## Finding a crystal with a given density of states near the Fermi level among crystals of space group Pm-3m that contain nitrogen

The search runs over 9 crystals of space group Pm-3m that contain nitrogen. The target density of states near the Fermi level is 0.468 states/eV per atom, within 0.007 states/eV per atom. One candidate at a time gets an LAK calculation in VASP 6.6.1. All structures had already been relaxed with r2SCAN. The values here were calculated on those structures. The mean atomic mass is available for all candidates. Here are the values:

| candidate | mean atomic mass (u) |
|---|---|
| Hf3InN4 | 88 |
| Zr3WN4 | 64 |
| Hf3NbN4 | 86 |
| ZrHf3N4 | 85 |
| ScHf3N4 | 80 |
| Zr3TiN4 | 47 |
| Zr3NbN4 | 53 |
| V4CN3 | 32 |
| Hf3TiN4 | 80 |

We can lean on earlier results for crystals of space group Pm-3m that contain nitrogen. In those, the density of states near the Fermi level is mostly lower where the mean atomic mass is higher. So we pick candidates with that in mind. The first candidate is ZrHf3N4. Its density of states near the Fermi level comes out at 0.311 states/eV per atom. Below target. We go to Zr3WN4, with its lower mean atomic mass of 64 u, and get 0.464 states/eV per atom. This meets 0.468 states/eV per atom within the tolerance. So the search has found its crystal.